To find the strain along [0001] under uniaxial stress at which SiGeSn2 (P3m1) has a Fermi velocity of 4.9 ×10⁵ m/s within 0.1 ×10⁵ m/s, runs at several settings are calculated with LDA in SIESTA. Calculations are available only at 0, +1, +2 and +3 %.

The calculation at 0 %, the first in the series, gives 4.5 ×10⁵ m/s. The search began at the end of the range of settings, where the result came out too low. This leaves settings on one side only. With +2 % the calculation gives 5.0 ×10⁵ m/s. The target is reached within the tolerance, and the search finishes here. Between the runs, a value of exactly 4.9 ×10⁵ m/s would lie at roughly +1.60 %.